## Tuning the volume per atom of YGa4InN6 (Cm) through the biaxial strain in the (010) plane

The question was what biaxial strain in the (010) plane brings the volume per atom of YGa4InN6 (Cm) to 13.4 Å³, give or take 0.1 Å³. I searched for the answer with PET-MAD-S 1.6+D3(BJ) in UPET. Of all the settings, only 0, +1.2, +2.4 and +3.6 % are open to me for runs.

I began with +1.2 %, which gave 13.0 Å³. The value so far was too low. Since stretching a crystal usually gives it more volume, I knew which side to go to, and the next run at +3.6 % gave 13.4 Å³. Close enough to the target, so I stopped here.